## Finding the pressure that gives Mg2SiO4 (Pnma) a chosen band gap

The question is which pressure gives Mg2SiO4 (Pnma) a band gap of 5.75 eV, with a tolerance of 0.02 eV. Runs with r2SCAN in VASP 6.6.1 settle it. All structures enter these calculations after a prior relaxation with PBEsol. The setting must come from the list 0, 1.5, 3, 4.5 and 6 GPa, as these are the only values at which a run is possible.

At 0 GPa, the starting point, the calculation yields 5.57 eV. An extreme setting starts the search, and its result falls short of the target. This leaves candidates on one side only. Among them, 1.5 GPa comes next and gives 5.65 eV. A linear estimate from the last two runs places the target near 3.4 GPa. We run at 3 GPa, the closest available setting, and obtain 5.72 eV. The last change points the right way without reaching the target, so we push on to 4.5 GPa. There we find 5.80 eV. Between the neighbouring settings 3 GPa and 4.5 GPa the result passes the target of 5.75 eV, but neither of them lands within the tolerance. The nearest result belongs to 3 GPa and equals 5.72 eV. A straight line through both results meets the target at roughly 3.6 GPa.

The table that follows records each of these runs, arranged in the order in which they took place.

```
pressure (GPa),band gap (eV)
0,5.57
1.5,5.65
3,5.72
4.5,5.80
```